### Screening films with (110) faces by surface energy

Among 13 films with (110) faces, the target is a surface energy of 1.8 J/m² to within 0.1 J/m². Calculations use LDA in CP2K and treat one candidate at a time.

Earlier calculations already provide the mean nearest-neighbour distance for each candidate. These values are:

<table>
<tr><th>candidate</th><th>crystal structure</th><th>film</th><th>mean nearest-neighbour distance (Å)</th></tr>
<tr><td>ZnCo2Ge(110)</td><td>Heusler</td><td>6.0 Å</td><td>2.382</td></tr>
<tr><td>Cd2SeS(110)</td><td>P4/mmm</td><td>8.3 Å</td><td>2.687</td></tr>
<tr><td>ScNi2Sb(110)</td><td>Heusler</td><td>8.7 Å</td><td>2.495</td></tr>
<tr><td>TiSnS4(110)</td><td>Imma</td><td>5.0 Å</td><td>2.325</td></tr>
<tr><td>MgNi(110)</td><td>CsCl type</td><td>12.8 Å</td><td>2.529</td></tr>
<tr><td>In2SbAs(110)</td><td>I-42d</td><td>13.4 Å</td><td>2.657</td></tr>
<tr><td>CdSe(110)</td><td>zinc blende</td><td>8.6 Å</td><td>2.574</td></tr>
<tr><td>BAs(110)</td><td>zinc blende</td><td>11.8 Å</td><td>2.022</td></tr>
<tr><td>NiSi(110)</td><td>Pmmn</td><td>4.4 Å</td><td>2.301</td></tr>
<tr><td>ZnTe(110)</td><td>zinc blende</td><td>8.6 Å</td><td>2.568</td></tr>
<tr><td>ZrAlC2(110)</td><td>P4/mmm</td><td>9.1 Å</td><td>2.146</td></tr>
<tr><td>YPO4(110)</td><td>I4_1/amd</td><td>7.3 Å</td><td>1.659</td></tr>
<tr><td>MoB(110)</td><td>I4_1/amd</td><td>6.6 Å</td><td>1.982</td></tr>
</table>

The search draws on a trend seen earlier for films with (110) faces: a larger mean nearest-neighbour distance mostly comes with a lower surface energy. We start with ZnTe(110): 0.4 J/m². That is too low, so a crystal with a smaller mean nearest-neighbour distance comes next: MoB(110), with a mean nearest-neighbour distance of 1.982 Å. It gives 3.2 J/m². The last two results, on a straight line, place the target near a mean nearest-neighbour distance of 2.275 Å. We take NiSi(110), the closest of the rest at 2.301 Å, and obtain 1.4 J/m². Linear estimate from the last two results: a mean nearest-neighbour distance of about 2.230 Å. Nearest remaining candidate: ZrAlC2(110) (2.146 Å). Result: 1.4 J/m². Below target, so the search moves to BAs(110), with a smaller mean nearest-neighbour distance (2.022 Å), and obtains 1.9 J/m². This value matches the target of 1.8 J/m² within the tolerance, so the search ends with this crystal.